Using MACE-MPA-0 in MACE, the shear modulus is calculated for one candidate after another, in order to find which of 12 crystals that contain nitrogen reaches 62.0 GPa within 3.0 GPa.

Earlier calculations give the following values of formation energy for the candidates.

```
candidate,formation energy (eV/atom)
HfNbN2 (Pmmn),-1.4641
Ti3MoN4 (Pmmm),-1.4111
Zr3Hf3C2N2 (R32),-1.1373
HfVCN (R3m),-1.0482
TiFe3N (Pm-3m),-0.2832
Ga3In2N5 (R3m),-0.2250
TiMo3CN (Imm2),-0.3768
Zr4HfCN4 (R-3m),-1.6143
YSc3InN5 (Imm2),-1.4320
Li2SnN2 (P-3m1),-0.2771
TiVN (P4/nmm),-1.2073
Zr4HfN5 (C2/m),-1.7640
```

Among crystals that contain nitrogen, the shear modulus has in earlier results mostly fallen as the formation energy rises, and the search is guided accordingly. The first candidate is YSc3InN5, whose shear modulus comes out as 125.8 GPa. Since the value is too high, a candidate with a higher formation energy is chosen, namely Li2SnN2 (-0.2771 eV/atom). The calculation gives 68.8 GPa. To lower the result, the search moves to a higher formation energy: Ga3In2N5, with -0.2250 eV/atom, gives 63.8 GPa. The search is thus complete: this crystal meets the requirement within the tolerance.